# Search over biaxial strain in the (111) plane for a target isotopically pure lattice thermal conductivity at 300 K of ZnTe (zinc blende)

This search looks for the biaxial strain in the (111) plane at which ZnTe (zinc blende) reaches an isotopically pure lattice thermal conductivity at 300 K of 22.4 W/(m K), within 0.6 W/(m K). I ran the calculations with PET-OMAD-S in UPET. My runs are restricted to a fixed set of settings, namely 0, +0.75, +1.5 and +2.25 %.

I started at 0 % and obtained 26.0 W/(m K). I started at the end of the available range and got a value that was too high. That leaves only the settings on one side, and I continued with +1.5 %, which gave 18.4 W/(m K). The linear estimate from the two latest runs is +0.71 %. Taking the nearest setting, +0.75 %, I obtained 22.8 W/(m K). The result lies within the tolerance of the target, so no further runs are needed.